At which pressure does the lattice parameter a of CsCdCl3 (cubic perovskite) reach 5.21 Å, within 0.01 Å? We answer this with PBEsol calculations in Quantum ESPRESSO. The choice of settings is limited to 0, 0.5, 1 and 1.5 GPa.

At 1.5 GPa, the first calculation yields 5.14 Å. So far the result is too low. We know that pressure usually shortens the lattice parameters. This points to 1 GPa as the next setting, which gives 5.16 Å. A straight line through the last two points hits the target at about −0.25 GPa. At 0 GPa, the closest available, we obtain 5.21 Å. This falls within the tolerance. The search is complete after three runs.